Using PBEsol in VASP, we calculate the Fermi velocity of 11 crystals of space group Pmmm one by one until one reaches 3.83 ×10⁵ m/s within 0.20 ×10⁵ m/s. Earlier calculations give the volume per atom of each candidate, as the table lists.

| candidate | volume per atom (Å³) |
|---|---|
| Co2PdPt | 12.800 |
| FePd2Pt | 14.086 |
| AlFePtRh | 13.507 |
| TaW2Mo | 16.012 |
| TaCoRhRu | 13.429 |
| CoNiCu2 | 10.867 |
| FeNi3 | 10.569 |
| InCuAgRh | 15.261 |
| InNiCuAg | 14.517 |
| TiPtSi2 | 13.929 |
| Mn2AlAu | 14.062 |

The choice follows a trend in earlier results for crystals of space group Pmmm: a larger volume per atom usually comes with a higher Fermi velocity.

TiPtSi2 comes first and gives 4.47 ×10⁵ m/s. Too high. The next candidate, TaCoRhRu, has a smaller volume per atom (13.429 Å³) and yields 3.84 ×10⁵ m/s. With this result the search finds its crystal and stops after two runs.